The aim is to find, among 11 point defects in crystals that contain beryllium, one with a substitution energy of 1.9 eV (tolerance 0.1 eV). Each candidate is calculated in turn with SevenNet-0 in SevenNet 0.13.0.

Each candidate already has a calculated distance to the site's neighbours from earlier work. These are the values:

```
candidate,crystal structure,defect,mean distance to neighbours (Å)
BeCd2Te3,P3m1,"Bi-doped, cell of 24 atoms",2.768
Be3CuO4,Amm2,"Cl-doped, cell of 32 atoms",2.151
CaBe2Ge2,P4/nmm,"Ni-doped, cell of 30 atoms",2.368
BeCo,CsCl type,"Al-doped, cell of 32 atoms",2.358
KBe2BO3F2,R32,"Si-doped, cell of 36 atoms",1.628
ZnBe4Pd,F-43m,"In-doped, cell of 24 atoms",2.691
ZnBe3O4,Amm2,"Cl-doped, cell of 32 atoms",2.084
Be3CdSeS3,P3m1,"As-doped, cell of 32 atoms",2.136
YTaBe2Si2,P-3m1,"Lu-doped, cell of 24 atoms",2.936
BeCdTeSe,P3m1,"Sb-doped, cell of 36 atoms",2.585
MgBe8CdCu2,P-4m2,"Au-doped, cell of 48 atoms",2.674
```

Previous results for point defects in crystals that contain beryllium say that a larger distance to the site's neighbours mostly means a lower substitution energy, at least within this group. The search relies on that.

The calculated substitution energy of Lu-doped YTaBe2Si2, the first candidate, is 0.2 eV. Too low. Moving to a smaller distance to the site's neighbours, I ran Ni-doped CaBe2Ge2 (distance to the site's neighbours 2.368 Å) and got -1.0 eV. Ni-doped CaBe2Ge2 goes the wrong way relative to the trend. Distance to the site's neighbours alone does not decide the outcome. Since the value is too low, a smaller distance to the site's neighbours is needed. Si-doped KBe2BO3F2, with 1.628 Å, gives 1.9 eV. That is close enough to 1.9 eV to be within the tolerance, so this crystal is the one sought.